### Finding a target band gap among crystals of three elements

Which of 15 crystals of three elements has a band gap of 1.807 eV, within 0.100 eV? We calculate the band gap with PBE0 in PySCF 2.15.1, one candidate at a time. These calculations use structures relaxed earlier with r2SCAN.

The mean atomic mass of each candidate, known beforehand, appears below.

| candidate | mean atomic mass (u) |
|---|---|
| KTaS3 (R3m) | 63 |
| BaTiO3 (P4mm) | 47 |
| RbLiSe (half-Heusler) | 57 |
| VFeP (half-Heusler) | 46 |
| Al3InAs4 (Amm2) | 62 |
| ScInN2 (P4/mmm) | 47 |
| BaTiO3 (cubic perovskite) | 47 |
| BaCu2S2 (I4/mmm) | 66 |
| KSnI3 (cubic perovskite) | 108 |
| VFeBi (half-Heusler) | 105 |
| Ge3SnS4 (C2/m) | 58 |
| PdPt3S4 (Fmmm) | 102 |
| SnPb3Se4 (Pmm2) | 132 |
| Al2SbAs (P-4m2) | 63 |
| LiScS2 (P3m1) | 29 |

Earlier results for crystals of three elements show a trend: as the mean atomic mass grows, the band gap mostly falls. This trend steers the choice of the next candidate.

The candidate BaTiO3 (cubic perovskite) goes first and gives 3.830 eV.

That is too high, so the next candidate has a higher mean atomic mass: PdPt3S4, at 102 u. It gives 1.805 eV.

The result matches the target of 1.807 eV within the tolerance. This is the crystal the search looks for.